## Search of crystals of three elements for a specified value of volume per atom

From a set of 8 crystals of three elements, a crystal with a volume per atom of 16.0 Å³ is sought, with a tolerance of 0.4 Å³. The volume per atom is computed for one candidate at a time using PBEsol in JDFTx 1.7.0.

The mean atomic mass is already known for each candidate and is listed in the following table.

| candidate | structure | mean atomic mass (u) |
|---|---|---|
| BiTeBr | P3m1 | 138.8 |
| CaRu2P2 | I4/mmm | 60.8 |
| CaHCl | P4/nmm | 25.5 |
| Sr2SnO4 | I4/mmm | 51.1 |
| ZrBrN | Pmmn | 61.7 |
| SrHI | P4/nmm | 71.8 |
| Nb2AlC | P6_3/mmc | 56.2 |
| BaHCl | P4/nmm | 57.9 |

Among crystals of three elements, a higher mean atomic mass has mostly been found together with a larger volume per atom in earlier results, and the search is directed accordingly. The first calculation is carried out for SrHI and yields a volume per atom of 25.0 Å³. Since the result exceeds the target, the next candidate should have a lower mean atomic mass. CaHCl, at 25.5 u, is selected and yields 16.0 Å³. This crystal meets the criterion, and no further candidates need to be examined.